The question here is at which strain along [010] under uniaxial stress the volume per atom of FeCo2Ni (C2/m) reaches 11.175 Å³, within 0.009 Å³. Calculations with PET-OMat-S in UPET answer it. Keep in mind that we can only run the calculations at -1.5, 0, +1.5 and +3 %, so the answer has to be one of those settings.

Starting at 0 %, the value is 11.064 Å³. The current result is too low, and stretching a crystal usually gives it more volume. Putting those two together, the next setting to try was +3 %. It gave 11.173 Å³. This is close enough to the target of 11.175 Å³, and the search ends after two runs.